Which biaxial strain in the (010) plane gives the wanted volume per atom for FeAs (Pnma)

Target: a volume per atom of 13.345 Å³ for FeAs (Pnma), within 0.030 Å³. The setting to vary is the biaxial strain in the (010) plane. All runs use MACE-MPA-0 in MACE 0.3.16. Only -2.4, -1.2, 0, +1.2 and +2.4 % can be used. Other settings are not available for runs.

The search starts at +2.4 %. The result is 13.481 Å³. So far the result is too high. Since stretching a crystal usually gives it more volume, the search moves to 0 %. That run gives 13.183 Å³. A straight line through the last two runs reaches the target at about +1.3 %. The nearest available setting is +1.2 %. It gives 13.325 Å³. The result meets the target of 13.345 Å³ within the tolerance. The search stops after three runs.